Screening of crystals that contain gallium for a target value of band gap

This search concerns 14 crystals that contain gallium, of which one with a band gap within 0.200 eV of 1.358 eV is to be found. Each candidate is evaluated separately in VASP with vdW-DF-cx. All structures were relaxed beforehand with PBEsol, and these geometries were kept for the present calculations. The table below lists the candidates together with their mean atomic mass, which is available beforehand.

| candidate | structure | mean atomic mass (u) |
|---|---|---|
| GaCu2BSe4 | I-4 | 65 |
| Ga3In2Sb5 | I-4m2 | 105 |
| Ga4CdNiBi4 | C222 | 129 |
| Ga3SbAsP | Cm | 73 |
| GaAlN2 | R3m | 31 |
| NbGaO4 | I-4m2 | 38 |
| GaAuTeSe | R3m | 118 |
| Sc3GaP4 | Cm | 41 |
| ZrGa3 | I4/mmm | 75 |
| GaF3 | R-3c | 32 |
| GaBiO3 | C2/m | 65 |
| GaAlAs2 | R3m | 62 |
| RbGaH4 | I-4m2 | 27 |
| GaIn2N3 | Immm | 57 |

In earlier results for crystals that contain gallium, the mean atomic mass and the band gap mostly move in opposite directions: a higher mean atomic mass goes with a smaller band gap. This trend is used in selecting the next candidate. A first calculation for GaAuTeSe gave a band gap of 0.000 eV. Being below the target, the result points to a lower mean atomic mass. For Ga3In2Sb5 (mean atomic mass 105 u), the calculation gave 0.000 eV. To bring the value up, the next pick had a lower mean atomic mass. It was ZrGa3, whose mean atomic mass was 75 u, and the result was 0.000 eV. As the last result is too low, Sc3GaP4, with a lower mean atomic mass (41 u), was calculated next and gave 1.308 eV. This crystal reproduces 1.358 eV within the tolerance and is therefore the one that was looked for.